Finding the biaxial strain in the (0001) plane that gives La2MgIn9 (P-3m1) a desired strain normal to the plane

At which biaxial strain in the (0001) plane does the strain normal to the plane of La2MgIn9 (P-3m1) come to -1.279 %, within 0.200 %? We settle this by calculations with PET-OMat-S in UPET. Calculations are available only at the following settings: -3, -1.5, +1.5 and +3 %.

A first calculation at -3 % yields 2.288 %. With the result too high, we can rely on a simple physical fact: a crystal that is stretched in a plane usually gets thinner across it. The setting that this suggests next is +1.5 %, and it gives -1.266 %. That is close enough to the target of -1.279 %, and the search stops.